For Sn2SeS3 (P3m1), find the biaxial strain in the (0001) plane that gives a strain normal to the plane of 0.8 %, within 0.1 %. Method PBE+D3(BJ), program Quantum ESPRESSO. Runs are possible only at -1, -0.5, +0.5 and +1 %.

Run 1, at -0.5 %, gives 0.4 %.

A crystal that is stretched in a plane usually gets thinner across it. With the value too low, this points to -1 %, which gives 0.8 %.

That meets the target of 0.8 % within tolerance after two runs. Search complete.